Finding the thickness of a film with (11-20) faces that gives AlN (wurtzite) a chosen electron affinity

At which thickness of a film with (11-20) faces does the electron affinity of AlN (wurtzite) reach 3.3 eV, to within 0.1 eV? Calculations with PBEsol in VASP 6.6.1 answer the question. The available runs cover 4.7, 6.2, 7.8 and 9.4 Å and nothing in between.

A first run at 9.4 Å returns 2.9 eV.

With the first run at an extreme setting already falling short, the search can move in one direction only. It continues with 6.2 Å and obtains 3.1 eV.

The result is closer, but not yet at the target, so we continue to 4.7 Å and get 3.4 eV.

With the target reached within the tolerance, no further runs are needed. In total the search took three runs.

The table below lists every run described above, in the order in which it was made.

| thickness (Å) | electron affinity (eV) |
|---|---|
| 9.4 | 2.9 |
| 6.2 | 3.1 |
| 4.7 | 3.4 |